The question here is which biaxial strain in the (11-20) plane brings the density of Co3NiSi4 (R3) to 6.85 g/cm³, within 0.02 g/cm³. We answer it with LDA calculations in CP2K 2026.2. Only -2, -1, 0, +1 and +2 % are available as settings for the runs.

The first run, at 0 %, gives 6.95 g/cm³. Physics gives a clear hint here, since stretching a crystal usually lowers its density. As the value so far is too high, the next step is +1 %, which yields 6.86 g/cm³. That does it. At +1 %, the result of 6.86 g/cm³ meets the target of 6.85 g/cm³, after two runs.